Which pressure brings TaO2F (P4_2/mmc) to the target lattice parameter a?

Here we search for the pressure at which the lattice parameter a of TaO2F (P4_2/mmc) equals 3.947 Å to within 0.002 Å, using PBE in VASP. The settings we can compute are limited to 0, 1.5, 3, 4.5 and 6 GPa.

Our first run is at 6 GPa and gives 3.935 Å.

The value so far is too low. Since pressure usually shortens the lattice parameters, the next setting to try is 4.5 GPa, which gave 3.946 Å. That is within the tolerance, so the search stops here.